The aim is to find the strain along [0001] under uniaxial stress at which Ga2In2SbAs3 (R3m) has a volume per atom of 26.524 Å³, to within 0.010 Å³. The runs use GFN1-xTB in tblite 0.8.0. Only a fixed set of settings can be run here: -1.5, -0.75, 0, +0.75 and +1.5 %.

At 0 %, the result is 26.598 Å³.

So far the result is too high. We know that stretching a crystal usually gives it more volume. That points to -0.75 %, which gives 26.527 Å³. That matches 26.524 Å³ within the tolerance, so no more runs are needed.